# W3MoS8 (Pmm2): share of W replaced by Nb required for a given formation energy

Problem: at which share of W replaced by Nb does the formation energy of W3MoS8 (Pmm2) reach -0.98 eV/atom, within 0.01 eV/atom? Calculations with rev-vdW-DF2 in VASP 6.6.1 answer this. The set of settings for which results can be obtained is limited to 0, 33.3, 66.7 and 100 %.

At 100 %, the first run yields -1.16 eV/atom. The first run lies at a limit of the range, and its result is too low. Only one direction is left. The run at 66.7 % gives -1.10 eV/atom.

From the last two runs, a straight line puts the target near 0 %. Taking the closest setting, 0 %, gives -0.99 eV/atom. The tolerance is met, so no further run is needed.

The following table gives all runs in chronological order.

```
share replaced (%)  formation energy (eV/atom)
100                                      -1.16
66.7                                     -1.10
0                                        -0.99
```